We have 9 films with (10-10) faces and want one with a maximum atomic spin moment of 2.13 μB, give or take 0.10 μB. The maximum atomic spin moment is calculated with PBEsol, using SIESTA, for one crystal at a time. Keep in mind that the structures were not relaxed with the same method: the relaxation was done with PBE. The following table gives the density of states near the Fermi level for each candidate, as obtained in earlier calculations.

```
candidate       crystal structure                   film  DOS within 0.2 eV of the Fermi level (states/eV per atom)
NbMnAs2(10-10)              P-3m1                  6.2 Å                                                      0.558
Co2Pd(10-10)             P6_3/mmc                 14.5 Å                                                      1.307
MnCdTe2(10-10)              P-3m1                  3.7 Å                                                      0.384
Co2Rh(10-10)            CdI2 type                  9.0 Å                                                      1.328
NiAu(10-10)                  R-3m                  6.5 Å                                                      1.600
CrSb(10-10)             NiAs type                  3.5 Å                                                      1.094
CoRh(10-10)                  R-3m                  3.8 Å                                                      1.638
Zr2VN3(10-10)                   –  8 Å, V at the surface                                                      0.612
CoRu(10-10)                 P-3m1                  9.2 Å                                                      1.212
```

The search is guided by a trend seen in earlier results for films with (10-10) faces, where a higher density of states near the Fermi level mostly goes with a smaller maximum atomic spin moment. Our first calculation is for CrSb(10-10), with a result of 3.45 μB. That is too high, so we turn to a crystal with a higher density of states near the Fermi level: NiAu(10-10), with 1.600 states/eV per atom. It gives 0.72 μB. A straight line through the last two results puts the target at a density of states near the Fermi level of about 1.339 states/eV per atom. Of the candidates left, Co2Rh(10-10) comes nearest, with 1.328 states/eV per atom, and it gives 1.97 μB. The linear estimate gives a density of states near the Fermi level of about 1.293 states/eV per atom. The nearest candidate left is Co2Pd(10-10), whose density of states near the Fermi level is 1.307 states/eV per atom, and its result is 2.04 μB. This crystal meets the target of 2.13 μB within the tolerance, so it is the one we were looking for. The search took four runs.